Searching among crystals that contain germanium for a particular shear modulus

Using PET-OMat-S in UPET 0.3.1, I searched 14 crystals that contain germanium for a shear modulus of 18.04 GPa, within 3.00 GPa, one calculation at a time. I started from earlier calculations, which provide the volume per atom of every candidate, as listed below.

| candidate | structure | volume per atom (Å³) |
|---|---|---|
| ZrGeSnC | P3m1 | 20.180 |
| ScGeSbS4 | Cmme | 22.216 |
| Co3IrSi3Ge | R3 | 12.005 |
| Ti3Co3SiGe2 | P-6 | 13.521 |
| Si4GeC3 | P-4m2 | 12.571 |
| Ge2SnN4 | Cc | 12.923 |
| HfMn3Fe3Ge6 | P2 | 13.954 |
| Ni2Ir2SiGe | P3m1 | 13.066 |
| CuAgHgGeSe4 | Aem2 | 25.930 |
| Zr3Ge3N8 | R-3m | 12.197 |
| PdPt5Ge3 | Amm2 | 15.795 |
| Pd8Si3Ge | Pm | 14.745 |
| CoNiSiGe | P4mm | 12.266 |
| Ti3TaSi4Ge4 | C2 | 15.257 |

Earlier results offer a useful hint for crystals that contain germanium. Those with a larger volume per atom mostly have a lower shear modulus, so I chose with that in mind.

I began with CoNiSiGe and got 43.74 GPa.

The value is too high, so the next candidate has a larger volume per atom: PdPt5Ge3, at 15.795 Å³, giving 26.95 GPa.

The result is above the target, so I picked ZrGeSnC, whose volume per atom is larger at 20.180 Å³. It gives 33.27 GPa.

That step with ZrGeSnC took me further from the target, which shows that the volume per atom is not everything. The search goes on. Since the value is too high, I chose ScGeSbS4, with a volume per atom of 22.216 Å³, which is larger. The result is 33.94 GPa.

With ScGeSbS4, the value went the wrong way despite the rule of thumb. Clearly the volume per atom is not the whole story, and the search continues. Since the value is too high, I chose CuAgHgGeSe4, with a volume per atom of 25.930 Å³, which is larger. The result is 15.81 GPa.

That value is what I was looking for, so the search ends with this crystal.